Target: volume per atom of ZrGeO4 (I4_1/a) equal to 10.24 Å³, within 0.02 Å³. The biaxial strain in the (100) plane needed is found from LDA calculations in VASP. The available settings are limited to -1.6, -0.8, 0, +0.8 and +1.6 %.

The first run is made at 0 %. Result: 10.27 Å³.

Result so far: too high. It is known that stretching a crystal usually gives it more volume. Accordingly, -0.8 % was run next and gave 10.18 Å³. Neither -0.8 % nor 0 % gives a result within the tolerance, although the target of 10.24 Å³ lies between their results and no setting exists between the two. Closest result: 10.27 Å³, for 0 %. The target would be reached at about -0.27 % on a straight line between the two results.